Calculations with PBE0@PBE, performed in GPAW 26.7.0, are used to locate the biaxial strain in the (001) plane at which Mg2Zn3CdO6 (Pmmm) has a minimum direct gap of 3.64 eV, within 0.01 eV. The atomic positions and cell shapes come from a prior relaxation at the r2SCAN level. Within this study, a crystal can be computed at -1.6, -0.8, 0, +0.8 and +1.6 % only.

An initial run is made at 0 %, and it gives 3.76 eV. The value exceeds the target. Since one point alone gives no direction, a further run follows at -0.8 %, yielding 3.81 eV. A straight line through the last two runs reaches the target at about +1.92 %. The nearest available setting is +1.6 %, which gives 3.64 eV. That is close enough to the target of 3.64 eV, so the search stops after three runs.

For reference, all of the runs discussed so far are collected in the following table, in the sequence in which they were made.

| strain (%) | minimum direct gap (eV) |
|---|---|
| 0 | 3.76 |
| -0.8 | 3.81 |
| 1.6 | 3.64 |